**Searching crystals that contain tin for a target minimum direct gap**

Among 11 crystals that contain tin, we seek one whose minimum direct gap is 1.7 eV, within 0.1 eV. Calculations with HSE06@PBE in GPAW 26.7.0 check the candidates one at a time. The structures themselves were not relaxed here. That was done before, with PBE. Here are the candidates with their mean atomic mass, which is already known.

| candidate | structure | mean atomic mass (u) |
|---|---|---|
| BaCaSn2O6 | Fm-3m | 51.1 |
| Ge2SnTe3 | C2/m | 107.8 |
| SrSnO3 | Cmcm | 50.9 |
| SnO2 | I4_1/amd | 50.2 |
| ZrHf2Si4SnO16 | Immm | 39.0 |
| Sn4SeS7 | R3m | 64.9 |
| CdW2SnO8 | P2 | 60.6 |
| SrSnSe2 | R-3m | 91.1 |
| CsRbSn2Cl6 | P4/mmm | 66.8 |
| SiGeSn2O8 | Cmm2 | 38.8 |
| K2SnPbI6 | P4/mmm | 116.6 |

For crystals that contain tin, earlier results point one way. When the mean atomic mass is higher, the minimum direct gap is mostly smaller. That helps decide which candidate to try.

First up is SiGeSn2O8, with a minimum direct gap of 2.9 eV. Too high. CsRbSn2Cl6 has a higher mean atomic mass, namely 66.8 u, so it comes next. It gives 1.5 eV. A linear estimate puts the ideal mean atomic mass at about 62.8 u. Among those left, Sn4SeS7 is nearest with 64.9 u. It gives 1.7 eV. That is close enough to 1.7 eV. The search among the crystals ends here.